Calculations with LDA in VASP 6.6.1 are used to search 13 films with (010) faces for one with an ionisation energy of 5.04 eV, within 0.09 eV. Only one candidate is calculated at a time. Before the values were computed, the structures were relaxed with HSE06. Earlier calculations provide the band gap for every candidate, as given in the following table.

| candidate | crystal structure | film | band gap (eV) |
|---|---|---|---|
| TaGaO4(010) | P2/c | 16.7 Å | 3.2 |
| Ag2SiSe3(010) | Cmc2_1 | 10.8 Å | 1.0 |
| CaO2(010) | C2/c | 5.3 Å | 1.7 |
| Ag2SnTe2Se(010) | Cmc2_1 | 13.4 Å | 0.3 |
| SnPb4TeSe4(010) | R3m | 8.7 Å | 0.9 |
| SrS3(010) | Aea2 | 12.1 Å | 1.1 |
| Mg2CdSeS2(010) | Cmc2_1 | 3.6 Å | 2.8 |
| SrW2O6(010) | C2/m | 17.6 Å | 1.3 |
| CdSiN2(010) | Pna2_1 | 16.7 Å | 1.5 |
| SiGeN2O(010) | Cc | 11.3 Å | 2.5 |
| Pb2TeSe(010) | C2/m | 11.1 Å | 0.2 |
| Ga2O3(010) | Pbcn | 10.0 Å | 1.0 |
| CdGeN2(010) | Pna2_1 | 13.7 Å | 1.0 |

For films with (010) faces, earlier results indicate that the ionisation energy is mostly higher where the band gap is larger. This trend is used in choosing the next candidate.

1. A first calculation is made for SrW2O6(010), giving 6.31 eV.
2. A value above the target calls for a crystal with a smaller band gap. The choice falls on Pb2TeSe(010) (0.2 eV), which yields 4.79 eV.
3. A straight line through the last two results puts the target at a band gap of about 0.4 eV. Of the remaining candidates, Ag2SnTe2Se(010) comes nearest (0.3 eV), and it gives 5.13 eV.

The search is concluded here, as this crystal gives the required value.